**Adjusting share of Al replaced by Ga to reach a chosen lattice parameter c in AlCdBiTe (R3m)**

The lattice parameter c of AlCdBiTe (R3m) should come to 8.1215 Å (tolerance 0.0020 Å). The share of Al replaced by Ga is varied, and each setting is calculated with SevenNet-l3i5 in SevenNet. We can set up runs at 0, 33.3, 66.7 and 100 % and at no other setting.

The first setting tried is 100 %, which gives 8.0869 Å. Too low on the first run, which already used an extreme setting. The remaining choices all lie on one side. Trying 33.3 %: 8.1225 Å. Close enough to 8.1215 Å. Stopped after two runs. Exactly 8.1215 Å lies at about 35.2 % by interpolation between runs.